Task: find the pressure at which TaCo6Mo (P4/mmm) has a density of 11.90 g/cm³ (tolerance 0.02 g/cm³). Calculations are run with PBEsol in VASP. No settings other than 0, 2.5, 5, 7.5 and 10 GPa can be run.

A first run at 0 GPa gives 11.58 g/cm³. The value so far is too low. Since pressure raises the density, the next setting was taken on the side this indicates: 2.5 GPa, which gave 11.68 g/cm³.

By a straight line through the two latest results, the target lies at about 8.0 GPa. The run at 7.5 GPa, nearest to it, gives 11.87 g/cm³. The value moved toward the target without reaching it. At 10 GPa, further along, 11.96 g/cm³ is obtained. No available setting reaches 11.90 g/cm³ within the tolerance. The target falls between the results at 7.5 GPa and 10 GPa, two neighbouring settings. Of these, 7.5 GPa is closer, with 11.87 g/cm³. A linear estimate between the two results places the target at about 8.3 GPa.

All runs are collected below in the order performed.

| pressure (GPa) | density (g/cm³) |
|---|---|
| 0 | 11.58 |
| 2.5 | 11.68 |
| 7.5 | 11.87 |
| 10 | 11.96 |